Target: a band gap of 2.511 eV ± 0.090 eV, among 10 crystals of space group Cmm2. Each band gap is calculated individually with PBE in Quantum ESPRESSO. Structure relaxation was done earlier, with PBEsol. Known values of the mean atomic mass for the candidates:

| candidate | mean atomic mass (u) |
|---|---|
| NiWMo2 | 108.61 |
| HfTi2Pb3O9 | 69.32 |
| Al2In2Sb3As | 90.48 |
| ZrTi2Pb3O9 | 63.50 |
| TaWMo2 | 139.17 |
| In8Te3SeS4 | 94.29 |
| HfSiSn2O8 | 47.67 |
| ZrSi2GeO8 | 29.00 |
| TaNbMo2 | 116.44 |
| ZrSiSn2O8 | 40.39 |

The choice of candidate follows a trend seen in earlier results for crystals of space group Cmm2: a higher mean atomic mass mostly comes with a smaller band gap.

We start with HfTi2Pb3O9. Its band gap comes out as 2.147 eV.

The result is below the target. We move to a lower mean atomic mass and try ZrTi2Pb3O9 (63.50 u), which gives 2.119 eV.

ZrTi2Pb3O9 goes against the rule of thumb: its result is further from the target, so other factors besides the mean atomic mass matter. Since the value is too low, we choose HfSiSn2O8, whose mean atomic mass is lower at 47.67 u. The result is 2.087 eV.

The result for HfSiSn2O8 moved away from the target, against the rule of thumb, so the mean atomic mass is not all that counts. Since the value is too low, we choose ZrSi2GeO8, whose mean atomic mass is lower at 29.00 u. The result is 2.507 eV.

It is the crystal that was looked for, found after four runs.